### Finding a target transverse speed of sound among crystals with the fcc structure

Among 9 crystals with the fcc structure, we look for one whose transverse speed of sound is 2.14 km/s, to within 0.07 km/s. Each candidate is calculated separately with PBEsol, using VASP 6.6.1. For reference, we list the volume per atom of each candidate. These values come from earlier calculations.

```
candidate	volume per atom (Å³)
Gd	30.427
Hf	21.509
Au	16.987
Pd	14.520
Ir	14.080
Fe	9.892
Zr	22.269
Ni	10.377
Cu	11.344
```

In earlier results for crystals with the fcc structure, crystals whose volume per atom is larger mostly have a transverse speed of sound that is lower. This gives us a reasonable order in which to try the candidates.

The calculation for Ni comes first and gives 3.38 km/s. This is too high, so we turn to a crystal with a larger volume per atom: Au, whose volume per atom is 16.987 Å³. It gives 1.12 km/s. A linear estimate gives a volume per atom of about 14.004 Å³. Among the remaining candidates, Ir comes closest at 14.080 Å³. It gives 3.28 km/s. The last two results give a linear estimate. The target should lie at a volume per atom of about 15.614 Å³. Among those left, Pd is closest at 14.520 Å³. It yields 2.09 km/s. That matches the target of 2.14 km/s, so this is the crystal we wanted, and the search is complete after four runs.